## Tuning the density of ZrSi2GeO8 (C2/m) by pressure

Using VASP with MS2, we searched for the pressure that brought the density of ZrSi2GeO8 (C2/m) to 5.146 g/cm³, within a tolerance of 0.007 g/cm³. Only the settings 0, 2, 4, 6 and 8 GPa were available for the calculations.

The search began at 8 GPa, which gave 5.255 g/cm³. The next step followed from the fact that pressure raises the density. Given that the value so far was too high, 6 GPa was evaluated and produced 5.219 g/cm³. A linear estimate from the last two runs placed the target near 1.9 GPa. The run at 2 GPa, the closest available setting, yielded 5.145 g/cm³. The target of 5.146 g/cm³ was thus met within the tolerance, and no further runs were made.